## Screening of sheets that contain arsenic for a target electron affinity

Using GPAW and HSE06@PBE, the electron affinity of 10 sheets that contain arsenic is calculated one candidate at a time until a value of 4.06 eV within 0.07 eV is found. Before these calculations, the structures were relaxed with r2SCAN+D3(BJ). Listed below is the band gap of every candidate, as known from earlier calculations.

| candidate | form | band gap (eV) |
|---|---|---|
| As2S3 | single layer | 3.2 |
| SbAsO4 | single layer | 5.1 |
| B2AsN | single layer | 2.2 |
| GeAs | 2 layers | 1.5 |
| GeAsSe | 3 layers | 2.5 |
| As2O3 | 2 layers | 5.0 |
| As2Te3 | 2 layers | 0.9 |
| AsPTe3 | 3 layers | 0.7 |
| As2Se3 | 2 layers | 1.2 |
| AsPO4 | single layer | 6.4 |

Among sheets that contain arsenic, a larger band gap has mostly gone with a smaller electron affinity in earlier results. The choice of candidate is guided by this.

For SbAsO4, the first candidate, an electron affinity of 2.40 eV is obtained. With the result too low, AsPTe3 is calculated next, as its band gap of 0.7 eV is smaller. The value obtained is 4.02 eV. The target of 4.06 eV is met, so this is the crystal that was looked for.